This protocol describes a search through 12 crystals of four elements for a volume per atom of 19.9 Å³, within 0.3 Å³. The candidates are calculated one by one with UPET at the PET-OMat-S level. Each candidate is listed below with its mean atomic mass, which is known in advance.

| candidate | mean atomic mass (u) |
|---|---|
| Hf2TaGeO8 (Pmm2) | 62 |
| HfNbMoN3 (Imm2) | 68 |
| In2BSb2P (P3m1) | 86 |
| Hf3Ru3BiAs2 (P3) | 133 |
| TiSiSnC (P3m1) | 52 |
| Li4InAgPb2 (R-3m) | 83 |
| CaCoSi2O6 (C2/c) | 25 |
| Ti2FeSeS3 (Cm) | 47 |
| Si5GeSnC5 (P3m1) | 33 |
| CuWPb2O6 (I4/m) | 76 |
| Ti2TaCo3Ge3 (Amm2) | 75 |
| Y2Sc5GaN8 (P4/mmm) | 37 |

Earlier results for crystals of four elements show that those with a higher mean atomic mass mostly have a larger volume per atom. This guides the choice of the next candidate.

The first calculation, for In2BSb2P, gives 26.6 Å³.

We are above the target and go to a lower mean atomic mass: the calculation for Ti2FeSeS3, with a mean atomic mass of 47 u, yields 16.0 Å³.

A straight line through the last two results puts the target at a mean atomic mass of about 61 u. Of the remaining candidates, Hf2TaGeO8 (62 u) comes nearest. It gives 11.2 Å³.

Against expectation, the value for Hf2TaGeO8 moved away from the target. We keep in mind that the mean atomic mass is only a rough guide and carry on. We are below the target and go to a higher mean atomic mass: the calculation for Li4InAgPb2, with a mean atomic mass of 83 u, yields 19.7 Å³.

The search is complete: this is the crystal we were after, found after four runs.